The target is a density of 2.3 g/cm³, within 0.1 g/cm³, among 11 crystals that contain chlorine. Each candidate is calculated separately with PET-OMat-S in UPET 0.3.1. The mean atomic mass of each candidate is already known:

| candidate | mean atomic mass (u) |
|---|---|
| Cs2ZrPCl (P-6m2) | 85 |
| BaSr2Cl6 (P-6) | 58 |
| Hg2BiCl (R3m) | 161 |
| Ni2NCl (P3m1) | 42 |
| K3ScCl6 (Fm-3m) | 37 |
| Cs2Pb2Br3Cl3 (P-4m2) | 103 |
| Cu2SnP2Cl2 (Fmm2) | 54 |
| NaLiCl2O8 (Amm2) | 19 |
| CdCl2 (Pnnm) | 61 |
| CsNiCl3 (P6_3/mmc) | 60 |
| CsK2GaCl6 (Fm-3m) | 49 |

In earlier results for crystals that contain chlorine, mean atomic mass and density mostly rise together, a higher mean atomic mass coming with a higher density. The next candidate is chosen accordingly. The search starts with BaSr2Cl6: 3.5 g/cm³. This is more than the target, which points toward a lower mean atomic mass. NaLiCl2O8, with 19 u, gives 2.3 g/cm³. This crystal is the one looked for, found after two runs.